# Tuning the density of states near the Fermi level of Ti3Co3SiGe2 (P-6) by share of Ti replaced by Hf

At which share of Ti replaced by Hf does the density of states near the Fermi level of Ti3Co3SiGe2 (P-6) reach 0.74 states/eV per atom, within 0.01 states/eV per atom? Calculations with RPBE in VASP answer this. The geometries used here were relaxed with PBEsol first. The settings available for runs are 0, 33.3, 66.7 and 100 %, and no others.

The first run, at 33.3 %, gives 0.72 states/eV per atom.

Too low so far. To find the direction, we try 0 %. The result is 0.75 states/eV per atom.

The tolerance is met, so the search ends. It took two runs in total.